## Grüneisen parameter across crystals that contain sulfur: locating a target value

The candidates are 10 crystals that contain sulfur, and the target is a Grüneisen parameter of 0.37, within 0.06. Calculations with PBEsol in VASP treat them one at a time.

The following table collects the shear modulus of each candidate from earlier calculations.

\begin{tabular}{lr}
\hline
candidate & shear modulus (GPa) \\
\hline
CoAsS (P2\_13) & 118.71 \\
MgZn2TeS2 (P3m1) & 24.06 \\
BaS (rock salt) & 25.96 \\
Zn2TeS (R3m) & 27.24 \\
Y3ScS4 (Pm-3m) & 48.84 \\
Ca5Se4S (Immm) & 35.89 \\
Mg2CdS3 (I-4m2) & 17.79 \\
RbCu4S3 (P4/mmm) & 23.23 \\
K4Li4Se3S (I4mm) & 16.86 \\
CdHgS2 (P3m1) & 16.47 \\
\hline
\end{tabular}

For crystals that contain sulfur, earlier results link a higher shear modulus with a larger Grüneisen parameter in most cases, which indicates where to look next.

Zn2TeS comes first and gives 0.94. Since the result exceeds the target, the next choice is CdHgS2, whose shear modulus of 16.47 GPa is lower. It yields 0.37. The search therefore ends here, with this crystal as the one sought.